### The effective electron mass of crystals that contain scandium and a search for a target value

Using CP2K with PBE, the effective electron mass is calculated for one candidate at a time, to find which of 13 crystals that contain scandium has a value of 0.350 mₑ, within 0.060 mₑ. For each candidate, the band gap has been calculated before, and the values are given in the table below.

```
candidate          band gap (eV)
ScAl2In2N5 (R3m)           1.177
YSc2InN4 (I4/mmm)          0.691
YScAl2O6 (P2_1/c)          3.281
LaScO3 (P-3m1)             3.048
Ba3Sc2S6 (I4/mmm)          1.159
ScAlGaN3 (Cmcm)            1.683
Sc3AlIn2N6 (C2/m)          1.595
ScGaInN3 (P3m1)            1.384
Y3Sc2InN6 (Cm)             0.505
ScAlO3 (R32)               4.340
LaSc2BiO6 (R32)            1.688
Sc2GaN3 (C2/m)             0.864
ScAlGa4N6 (P3m1)           2.187
```

Among crystals that contain scandium, a larger band gap has mostly been found together with a larger effective electron mass in earlier results, so this helped decide which candidate to try next. LaScO3 is calculated first, with a result of 1.635 mₑ. The result lies above the target, so Y3Sc2InN6 is tried next, as its band gap is smaller (0.505 eV). It gives 0.258 mₑ. A straight line through the two latest results points to a band gap near 0.675 eV. The remaining candidate closest to this is YSc2InN4 (0.691 eV). The calculation yields 0.329 mₑ. Since this lies within the tolerance, this crystal is the one being searched for.